Out of 13 crystals that contain tungsten, we look for a crystal whose density comes to 15.7 g/cm³, allowing 0.3 g/cm³. Its density is computed candidate by candidate with r2SCAN in VASP 6.6.1.

Below, the candidates are listed together with their mean atomic mass, which is already known.

```
candidate        mean atomic mass (u)
WO3 (Pbca)                         58
W2Mo (Immm)                       155
AlCuRuW (Pmmm)                     94
WSnTe3Se (C2/m)                   127
W2SiC (R-3m)                      102
Ta4WMoC2N4 (Cm)                    90
W3Mo5N8 (C2/m)                     71
IrWO5 (I4mm)                       65
TiWO4 (I-4m2)                      49
WMo2Si5Ge (Cm)                     65
NbW (Cmm2)                        138
WSiO4 (Pmm2)                       46
AlCuW (Imma)                       91
```

For crystals that contain tungsten, earlier results suggest that the mean atomic mass and the density tend to rise together: a higher mean atomic mass mostly comes with a higher density. This guides the choice of candidates.

1. The first candidate is NbW, and its density comes out as 13.7 g/cm³.
2. Being below the target, the result points toward a higher mean atomic mass, so we calculate W2Mo (155 u) and find 15.8 g/cm³.

This is within the tolerance around the target of 15.7 g/cm³, so the crystal sought has been found.